The pressure required for a prescribed volume per atom in AlFePtRh (Pmmm)

At which pressure does AlFePtRh (Pmmm) attain a volume per atom of 13.655 Å³ within 0.020 Å³? I address this question with PET-OMat-S in UPET. Calculations were feasible at 0, 1.5, 3 and 4.5 GPa and at no other setting.

I begin at 0 GPa, where I find 14.008 Å³.

At this point my result was too high. It is known that pressure lowers the volume per atom, so the next setting I chose was 1.5 GPa, and it yielded 13.895 Å³.

The last two runs, joined by a straight line, put the target at roughly 4.7 GPa. At 4.5 GPa, the nearest available setting, I find 13.665 Å³.

This is close enough to 13.655 Å³ to meet the tolerance, and I stopped there.

Below, the runs appear in the order of their execution.

```
pressure (GPa),volume per atom (Å³)
0,14.008
1.5,13.895
4.5,13.665
```